Which of the crystals of space group I4mm has the required effective electron mass

Our task is to find, among 8 crystals of space group I4mm, a crystal whose effective electron mass equals 1.01 mₑ within 0.03 mₑ. Calculations with r2SCAN in the unnamed code are carried out for one candidate at a time. The band gap of each candidate is known from earlier calculations and is listed in the following table.

| candidate | band gap (eV) |
|---|---|
| Y2Bi3SbBr2O8 | 1.52 |
| Rb2SiI5Br | 0.53 |
| Cs2PtClF5 | 2.87 |
| YBiTeO2 | 1.22 |
| Cs2SnI5Br | 0.56 |
| Y2BiSb3Br2O8 | 1.18 |
| Cs4Ca4SbAs2P | 2.02 |
| KNa2AuO2 | 2.44 |

Among crystals of space group I4mm, a larger band gap has mostly gone together with a larger effective electron mass in earlier results. We use this tendency to choose among the candidates.

The first candidate is Y2Bi3SbBr2O8. Its effective electron mass comes out as 0.27 mₑ. The value lies below the target, which points to a crystal with a larger band gap. For KNa2AuO2, with 2.44 eV, the result is 1.02 mₑ. This meets the requirement, and the search is complete after two runs.